The aim here is to find the biaxial strain in the (0001) plane that gives WMoN2 (P6_3/mmc) a strain normal to the plane of 0.91 % within 0.09 %. All calculations were done with PBEsol in VASP. Only -1.6, -0.8, +0.8 and +1.6 % can be used as settings.

A first run at -0.8 % results in 0.46 %.
The value so far is too low. Since a crystal that is stretched in a plane usually gets thinner across it, I moved to -1.6 %, which gave 0.91 %.
This is within the tolerance of the target, so I stopped the search here.